The question here is at which biaxial strain in the (0001) plane the mean nearest-neighbour distance of Mg2WB6 (P6/mmm) comes within 0.002 Å of 1.997 Å. I answered it with PBEsol calculations in VASP 6.6.1. I can only run the calculation at the following settings: -1, 0, +1 and +2 %.

I started at 0 %, which gives 1.970 Å. So far the value is too low. Since stretching a crystal usually moves its atoms apart, I moved to +1 %, which gives 1.984 Å. A straight line through the two latest runs points to about +1.9 %. The nearest available setting is +2 %, where I obtained 1.997 Å. With this result the search is finished, after three runs in total.